## Density of states near the Fermi level among crystals that contain aluminium

Using PBE+D3(BJ) in CP2K, the density of states near the Fermi level of 15 crystals that contain aluminium is calculated one candidate at a time until one lies within 0.020 states/eV per atom of 0.326 states/eV per atom. The mean nearest-neighbour distance of each candidate, known from earlier calculations, is listed below.

| candidate | structure | mean nearest-neighbour distance (Å) |
|---|---|---|
| AlInSbN | P3m1 | 2.16 |
| GaAlSb2 | R-3m | 2.85 |
| Al3Ga2BiAs4 | R3m | 2.49 |
| Al2CuS4 | R3m | 2.27 |
| AlGaTeSe2 | R3m | 2.63 |
| Li2Al3Ga | Pmmm | 2.53 |
| AlAuPbAs2 | Pmmm | 2.69 |
| LiAlAg2 | Heusler | 2.69 |
| Li5AlAgSn | R3m | 2.71 |
| LiAlPbAs2 | Pmmm | 2.63 |
| Al2PN | P-4m2 | 2.06 |
| AlCuPbAs2 | Pmmm | 2.64 |
| AlAgPbAs2 | Pmmm | 2.68 |
| AlSb2As3 | I-4m2 | 2.61 |
| Al2GaAsN2 | P3m1 | 2.02 |

Since earlier results for crystals that contain aluminium mostly pair a larger mean nearest-neighbour distance with a higher density of states near the Fermi level, the candidates are chosen accordingly.

We start with Al2PN, which gives 0.082 states/eV per atom. Below the target, the search moves to a larger mean nearest-neighbour distance and takes Li2Al3Ga (2.53 Å). This gives 0.329 states/eV per atom. This result lies within the tolerance, so this crystal is the one looked for.